At which pressure does Al3Cu2Ru5 (P2/m) have a density of 9.11 g/cm³, within 0.04 g/cm³? This is determined with PET-OMat-S calculations in UPET. Calculations can be set up at 0, 5, 10, 15 and 20 GPa and at no other settings.

At 10 GPa, the result is 9.32 g/cm³. The value is too high. Since pressure raises the density, the next run uses 0 GPa, which gives 8.90 g/cm³. A linear estimate from the last two runs puts the target at about 5.0 GPa. The run at 5 GPa, the closest setting, gives 9.12 g/cm³. This meets the target: 5 GPa gives 9.12 g/cm³, after three runs.